Among 12 rhenium-doped crystals, one with a substitution energy within 0.2 eV of 3.5 eV is sought. Calculations are performed with r2SCAN in the unnamed plane-wave code for a single candidate at a time.

The table below lists the distance to the site's neighbours of the candidates, taken from earlier calculations.

```
candidate,crystal structure,defect,mean distance to neighbours (Å)
GeTe,R3m,"Re-doped, cell of 54 atoms",2.782
In2S3,R-3c,"Re-doped, cell of 30 atoms",2.409
WSiGe,Pmmn,"Re-doped, cell of 24 atoms",2.676
MoN,P6_3mc,"Re-doped, cell of 32 atoms",2.164
ScTaO4,P2/c,"Re-doped, cell of 24 atoms",1.975
AlRu,CsCl type,"Re-doped, cell of 32 atoms",2.570
CdS,zinc blende,"Re-doped, cell of 32 atoms",2.286
Mn3Al10,P6_3/mmc,"Re-doped, cell of 26 atoms",2.655
Nb3W,Pmmm,"Re-doped, −0.8% biaxial strain in the (100) plane, cell of 32 atoms",2.777
MnAl12,Im-3,"Re-doped, cell of 52 atoms",2.692
Ge,diamond,"Re-doped, cell of 32 atoms",2.413
HfN,rock salt,"Re-doped, cell of 32 atoms",2.272
```

Earlier results for rhenium-doped crystals show that those with a larger distance to the site's neighbours mostly have a lower substitution energy. This guides the choice of candidates.

The first candidate is Re-doped WSiGe, with a calculated substitution energy of 0.1 eV.

As the result falls short of the target, the next candidate should have a smaller distance to the site's neighbours. Re-doped CdS, at 2.286 Å, is chosen and yields 4.4 eV.

A linear estimate from the two latest results gives a distance to the site's neighbours of approximately 2.368 Å. Of the candidates not yet calculated, Re-doped In2S3 lies nearest at 2.409 Å, and it yields 2.1 eV.

The screening stops here without a result. Taken together, the computed values and the selection rule indicate a distance to the site's neighbours between 2.286 Å and 2.409 Å for the wanted crystal, and none of the candidates still untried lies in that range. The value closest to the target of 3.5 eV was 4.4 eV, obtained for Re-doped CdS.